This entry searches 12 crystals of space group P4/mmm for a volume per atom of 13.00 Å³, allowing a deviation of 1.00 Å³. Each candidate is calculated separately with PBEsol in VASP.

Known in advance for all candidates is the mean atomic mass, as listed here:

| candidate | mean atomic mass (u) |
|---|---|
| BaIn2SnO6 | 58.17 |
| Lu6ZnInC2 | 125.40 |
| Ta2NbMo3 | 123.78 |
| Ge4TeSe2S | 76.02 |
| CsAgPb2Br6 | 113.46 |
| NbAl2Ir | 84.77 |
| Sr2TiBiO6 | 52.81 |
| Ag6AsP | 94.14 |
| HgPd | 153.50 |
| BaPbTe2 | 149.93 |
| BaSrWMoO6 | 60.07 |
| Al6CoAg4Pt | 70.62 |

Within crystals of space group P4/mmm, earlier calculations show that a larger volume per atom mostly accompanies a higher mean atomic mass. Candidates are chosen with this in mind. The first calculation concerns CsAgPb2Br6, and the result is 38.71 Å³. Being too high, this result points to a crystal with a lower mean atomic mass. The choice falls on BaIn2SnO6 (58.17 u), which yields 14.23 Å³. On a linear estimate from the two most recent results, the target corresponds to a mean atomic mass near 55.39 u. The closest remaining candidate is Sr2TiBiO6, at 52.81 u. Its result is 13.88 Å³. This crystal therefore meets the requirement, and the search ends.